Which of these 16 crystals that contain fluorine comes to a minimum direct gap of 2.70 eV, within 0.20 eV? Each is calculated in turn with PBEsol using VASP 6.6.1. Each crystal structure had been relaxed with PBE beforehand. The mean atomic mass of each candidate is already known and listed below.

| candidate | structure | mean atomic mass (u) |
|---|---|---|
| CdF2 | fluorite | 50.1 |
| CsCdIF2 | Pmmm | 82.0 |
| LuF3 | P-3m1 | 58.0 |
| MgF2 | Imma | 20.8 |
| SrCa2F6 | I4/mmm | 31.3 |
| Cs2Au2Br5F | Fmm2 | 107.8 |
| HfSn3F10 | Pmmm | 51.8 |
| Pt3PO4F3 | R3 | 67.0 |
| Tl3BiF6 | Fm-3m | 93.6 |
| CsPbF3 | cubic perovskite | 79.4 |
| Ca3Br4F2 | I4/mmm | 53.1 |
| BeF2 | P3_121 | 15.7 |
| BaPdF4 | I4/mcm | 53.3 |
| BaSrCl2F2 | R-3m | 55.6 |
| CaMgF4 | Cmmm | 23.4 |
| HfPbO2F2 | R3m | 75.9 |

Previous work on crystals that contain fluorine shows that their mean atomic masses and minimum direct gaps mostly move in opposite directions, which guides the selection.

The calculation for CsCdIF2, the first candidate, gives 2.13 eV. Since the value falls short of the target, CsPbF3 follows, with a lower mean atomic mass of 79.4 u. It yields 2.82 eV. That settles the search: this crystal is the one wanted.